At which share of Zn replaced by Cd does the density of ZnSe (zinc blende) reach 5.330 g/cm³, within 0.010 g/cm³? PBE calculations in GPAW 26.7.0 answer this. The set of possible settings consists of 0, 25, 50, 75 and 100 % and nothing in between.

The first run, at 25 %, gives 5.191 g/cm³.

Since the value is too low and the direction unknown, we add a run at 75 %. It returns 5.334 g/cm³.

With this run the target 5.330 g/cm³ is met within the tolerance. The search is complete after two runs.